Finding a crystal with a set minimum direct gap among crystals of space group R3m

Which of 9 crystals of space group R3m has a minimum direct gap of 0.386 eV, within 0.090 eV? To answer this, the minimum direct gap was calculated one candidate at a time using WC in SIESTA 5.4.2. The crystal structures used here had already been relaxed with PBE before these calculations were carried out. For each candidate, the mean atomic mass is already known, as shown in the table below.

| candidate | mean atomic mass (u) |
|---|---|
| YSc2In2N5 | 48 |
| Si4SnC5 | 29 |
| TiSi4C5 | 22 |
| ZnAlInO4 | 39 |
| Ga2AsP | 61 |
| SiSn | 73 |
| AlInCdO4 | 45 |
| GaAlSb2 | 85 |
| GaAlN2 | 31 |

Among crystals of space group R3m, previous results suggest that when the mean atomic mass is higher, the minimum direct gap is mostly smaller, so this relation was used to select candidates.

The first calculation was done for YSc2In2N5, and the result is 1.697 eV. The value is above the target, so the search moves to a candidate with a higher mean atomic mass. This is GaAlSb2, whose mean atomic mass is 85 u, and it gives 0.157 eV. According to a straight line through the last two results, a mean atomic mass of about 79 u should meet the target. The closest of the remaining crystals is SiSn, with 73 u, which gives 0.329 eV. This is close enough to the target of 0.386 eV, so this crystal is the one that was sought, found after three runs.